A search among crystals that contain copper for a given elastic constant C12

The task is to find, among 11 crystals that contain copper, one with an elastic constant C12 of 156 GPa ± 5 GPa. Candidates are calculated one by one with PET-OMat-S in UPET.

The formation energy of each candidate is known from earlier calculations. The table lists it.

| candidate | formation energy (eV/atom) |
|---|---|
| NaLi2CuMoSe4 (P-42m) | -0.662 |
| Co3Ni3Cu2 (P-4m2) | 0.097 |
| Ca2CuS3 (P-6) | -1.097 |
| Al2CuPt (P4mm) | -0.372 |
| Cu6PtIr (P-6m2) | 0.009 |
| Cu3Ag2BrCl4 (R3m) | -0.501 |
| Al6Cu2Pt (P-3m1) | -0.421 |
| BaTiCuH6 (F-43m) | -0.036 |
| Al4Ni3Cu2Pt (P3m1) | -0.447 |
| GaCu2Ir (Heusler) | 0.022 |
| Cu6Au (R-3m) | 0.052 |

Earlier results for crystals that contain copper show that a higher formation energy mostly goes with a higher elastic constant C12. This guides the choice among the candidates.

The search starts with Cu6Au, whose elastic constant C12 is 119 GPa. This is below the target. A candidate with a higher formation energy is needed, and Co3Ni3Cu2 (0.097 eV/atom) is chosen. It gives 156 GPa. This is the crystal that was sought. The search ends.